# Which biaxial strain in the (001) plane gives CdF2 (fluorite) the density we want

The question here is at which biaxial strain in the (001) plane the density of CdF2 (fluorite) reaches 6.25 g/cm³, within 0.01 g/cm³. We answer it with PET-OMAD-S calculations in UPET. Only a fixed set of settings is available for runs, namely 0, +0.8, +1.6 and +2.4 %.

We start at 0 % and get 6.38 g/cm³. Given that stretching a crystal usually lowers its density, and with the last value too high, the search moves on to +0.8 %. That run gives 6.32 g/cm³.

A straight line through the last two runs reaches the target at about +1.73 %. The nearest available setting is +1.6 %, which gives 6.26 g/cm³. That meets the target: at +1.6 % we get 6.26 g/cm³, close enough to 6.25 g/cm³. It took three runs in total.

All runs mentioned so far are listed below in the order they were carried out.

```json
[
  {"strain (%)": 0, "density (g/cm³)": 6.38},
  {"strain (%)": 0.8, "density (g/cm³)": 6.32},
  {"strain (%)": 1.6, "density (g/cm³)": 6.26}
]
```